Find the biaxial strain in the (010) plane for which the volume per atom of Ag2PdO2 (Immm) equals 14.05 Å³, within 0.03 Å³. The calculations use PET-MAD-S 1.6 and run in UPET 0.3.1. The runs can be done at -2, -1, 0, +1 and +2 %. No other settings are possible.

The first run is at -2 %. It gives 13.34 Å³. We have a value that is too low. It is known that stretching a crystal usually gives it more volume. This points to -1 % as the next setting. That run gives 13.52 Å³. A linear estimate from the last two runs gives about +1.9 %. The nearest available setting is +2 %. There we get 14.04 Å³. This meets the target of 14.05 Å³ within the tolerance. The search took three runs.